The uniaxial strain along z at which the volume per atom of InSb (zinc blende) reaches 34.5 Å³, within 0.1 Å³, was determined by calculations with r2SCAN in the unnamed code. Only -3, -2.5, -2, -1.5, -0.5 and 0 % are available as settings for these runs.

A first run was made at 0 % and gave 35.2 Å³. It is known that stretching a crystal usually gives it more volume. With the current value too high, the search was therefore moved to −0.5 %, where 35.0 Å³ was found.

This moved toward the target but not far enough, and the next run was made further on, at −1.5 %. It gave 34.7 Å³. By a linear estimate through the last two runs, about −2.17 % would be needed. At −2 %, the nearest setting available, 34.5 Å³ was obtained. With this result the target of 34.5 Å³ is reached within the tolerance, and the search was ended after four runs.